Selecting a crystal from the crystals of the NiAs type by its lattice parameter a

The aim was to identify, among 12 crystals of the NiAs type, a crystal whose lattice parameter a is 4.45 Å to within 0.07 Å, with each candidate calculated in turn by PET-OMat-S in UPET.

The following table lists the mean atomic mass, already known, for each of the candidates.

| candidate | mean atomic mass (u) |
|---|---|
| VAs | 63 |
| VP | 41 |
| CoPt | 127 |
| AlNi | 43 |
| FeTe | 92 |
| VN | 32 |
| SnP | 75 |
| CuRh | 83 |
| PtPb | 201 |
| GeSn | 96 |
| CdTe | 120 |
| PtAs | 135 |

Among crystals of the NiAs type, a higher mean atomic mass has mostly gone with a larger lattice parameter a in earlier results, and the choice of candidates is guided by this.

We began with PtAs, whose lattice parameter a comes out as 3.90 Å.

The value lies below the target, and the next candidate, PtPb, has a higher mean atomic mass of 201 u. It yields 4.41 Å.

This matches the target of 4.45 Å within the tolerance, so this crystal is the one in question.